At which pressure does the minimum direct gap of PbTe (rock salt) come to 0.625 eV, within 0.005 eV? Calculations with PBEsol in VASP answer this. Runs are possible at 0, 0.5, 1, 1.5 and 2 GPa only.

Starting at 0 GPa, the calculation gives 0.651 eV. The first result, from a setting at the end of the range, lies above the target. The remaining settings all lie on one side, and the search picks 1 GPa from them. This run returns 0.603 eV. A linear estimate from the last two runs puts the target near 0.54 GPa. The run at 0.5 GPa, the closest setting available, gives 0.626 eV. This meets the target of 0.625 eV within the tolerance, so no further run follows.